**Matching a set electron affinity within a group of films with (010) faces**

Goal: an electron affinity of 2.621 eV ± 0.200 eV among 17 films with (010) faces. Candidates are calculated one by one (PBE0@PBE, GPAW 26.7.0). Structures: relaxed with PBE before these calculations.

Known band gaps of the candidates, from earlier calculations:

```
candidate,crystal structure,film,band gap (eV)
SnSiO4(010),Cmmm,13.0 Å,3.80
GaAlN2(010),Cm,6.3 Å,4.21
GeSnO4(010),P2_1/c,5.0 Å,3.43
LaYO3(010),P2_1/m,3.8 Å,5.31
BaSeS(010),Cc,7.4 Å,2.73
Mg2CdO3(010),Immm,6.7 Å,3.95
CaF2(010),–,"8 Å, F at the surface",8.72
HfO2(010),P2_1/c,5.2 Å,4.20
Mg3CdO4(010),C2/m,7.7 Å,2.99
SiCO4(010),Cc,7.8 Å,8.53
Na2Bi2TeS3(010),Cm,4.2 Å,3.50
SiGeO4(010),Cmmm,12.4 Å,4.82
Ga2Se3(010),–,"12 Å, Se at the surface",2.85
ZrO2(010),P2_1/c,10.5 Å,4.24
Li3Zn2SbO6(010),C2/m,13.7 Å,4.80
Al3BP4(010),Cm,5.6 Å,2.14
Mg2ZnO3(010),Immm,6.4 Å,4.74
```

Guide: for films with (010) faces, earlier results show a smaller electron affinity mostly where the band gap is larger.

For Mg3CdO4(010), tried first, the electron affinity comes out at 3.193 eV. To come down, the search turns to a larger band gap: SnSiO4(010) (band gap 3.80 eV) yields 5.213 eV. The result for SnSiO4(010) moved away from the target, against the rule of thumb, so band gap is not all that counts. The search continues. To come down, the search turns to a larger band gap: SiCO4(010) (band gap 8.53 eV) yields 1.809 eV. Below the target, so a smaller band gap is needed: LaYO3(010), at 5.31 eV, gives 0.935 eV. LaYO3(010) moves away from the target, so band gap is not the only factor. Continuing. To bring the value up, the next candidate is Mg2CdO3(010), whose band gap is smaller at 3.95 eV. The result is 2.680 eV. The result meets 2.621 eV within the tolerance, and this crystal is the one looked for.